# Tuning the gap between filled and empty levels of Mg2PN3 (Cmc2_1) by share of P replaced by As

To determine the share of P replaced by As that gives Mg2PN3 (Cmc2_1) a gap between filled and empty levels of 3.794 eV (within 0.020 eV), I performed calculations with optB86b-vdW in VASP. Before these calculations, I relaxed the structures with a different method, HSE06. The available data are limited to the settings 0, 8.33, 12.5 and 25 %.

A first calculation at 25 % yields 3.469 eV. I began at one end of the range of settings, and the result there was too low. All remaining candidates lie on the opposite side, so the second run uses 12.5 %. It gives 3.616 eV.

I continued in the same direction, to 8.33 %, since the previous step had not gone far enough. The result there is 3.661 eV. The direction was right, the distance too small. Going on to 0 %, I find 3.805 eV. With this result inside the tolerance, no further runs are needed. The search took four runs.

I summarise the runs of this section in the table below, keeping the order in which they were done.

| share replaced (%) | gap between filled and empty levels (eV) |
|---|---|
| 25 | 3.469 |
| 12.5 | 3.616 |
| 8.33 | 3.661 |
| 0 | 3.805 |